Screening films that contain magnesium for a given surface energy

Which of 15 films that contain magnesium has a surface energy of 0.35 J/m², within 0.06 J/m²? We compute the surface energy one candidate at a time with r2SCAN in VASP. Below are the mean nearest-neighbour distances of the candidates, as found in earlier calculations.

```
candidate,crystal structure,film,mean nearest-neighbour distance (Å)
MgTe(11-20),wurtzite,13.8 Å,2.76
MgAl2AgAu2(10-10),P-3m1,3.9 Å,2.59
Mg4HgTe5(100),I-4,15.3 Å,2.73
MgO(10-10),wurtzite,8.6 Å,1.91
SrMgSe2(110),P4/mmm,14.8 Å,2.83
MgPbS2(010),Pmmn,17.1 Å,2.62
MgHg2Te3(100),I-4m2,9.2 Å,2.77
Mg2PtSn(0001),P6_3/mmc,4.2 Å,2.72
LiMgAs(110),half-Heusler,4.4 Å,2.57
MgAlB4(100),Immm,9.1 Å,1.91
MgGeO2(001),Pnma,10.1 Å,1.89
MgGeO3(001),Pnma,5.0 Å,1.86
MgSiO3(0001),R-3,13.7 Å,1.81
MgZnSe2(110),I-42d,6.2 Å,2.43
MgAl2C2(10-11),P-3m1,7.9 Å,2.07
```

The choice is guided by earlier results for films that contain magnesium: where the mean nearest-neighbour distance is larger, the surface energy is mostly lower.

First up is MgAl2C2(10-11): 1.62 J/m². Since the value is too high, we pick SrMgSe2(110) with its larger mean nearest-neighbour distance (2.83 Å) and obtain 0.22 J/m². A straight line through the last two results puts the target at a mean nearest-neighbour distance of about 2.76 Å. Closest among those left is MgTe(11-20) (2.76 Å), which gives 0.35 J/m². That matches 0.35 J/m² within tolerance, and this crystal is the one looked for, found after three runs.